Calculations with PBEsol in GPAW are used to locate the strain along [001] under uniaxial stress at which the volume per atom of ZnSnAsP (I2_12_12_1) reaches 23.495 Å³ to within 0.010 Å³. Runs are limited to -1.5, -0.75, 0, +0.75 and +1.5 %, and no intermediate settings are available.

The first run, at 0 %, gives 23.584 Å³. So far the value is too high. It is known that stretching a crystal usually gives it more volume. The search therefore moves to -1.5 %, which gives 23.472 Å³.

With the target between the values at -1.5 % and 0 %, the next setting is -0.75 %, lying between them. The result is 23.527 Å³. No setting meets the tolerance. The target of 23.495 Å³ lies between the results for the neighbouring settings -1.5 % and -0.75 %, but neither is close enough. The closer of the two is -1.5 %, with 23.472 Å³, and a straight line between the two results reaches the target at about -1.19 %.